Our aim was to tune the share of Cd replaced by Hg until the volume per atom of CdS (wurtzite) came within 0.040 Å³ of 26.941 Å³. All runs were done in SIESTA with PBE. Our choice was restricted to the settings we could actually run, which were 0, 25, 50 and 75 %.

The run at 50 % comes out at 26.697 Å³. This is too low, and one run cannot tell us which way to go, so we tried 75 % next. It gives 26.930 Å³. That is within the tolerance, so the search stops here.